Target: a density of 4.874 g/cm³ for Sn2SeS3 (Pm), within 0.010 g/cm³. The setting varied is biaxial strain in the (100) plane, and the density is calculated with PBE+D3(BJ) using VASP. Runs are available only at 0, +1, +2 and +3 %.

The first run, at 0 %, gives 4.902 g/cm³. Current result: too high. It is known that stretching a crystal usually lowers its density. That points to +2 %, which gives 4.810 g/cm³.

A straight line through the last two runs reaches the target at about +0.6 %. The nearest available setting is +1 %, which gives 4.851 g/cm³. Since the results for 0 % and +1 % enclose the target of 4.874 g/cm³ and both lie outside the tolerance, no available setting works. Of the two, +1 % is closer, giving 4.851 g/cm³. A straight line between them meets the target near +0.5 %.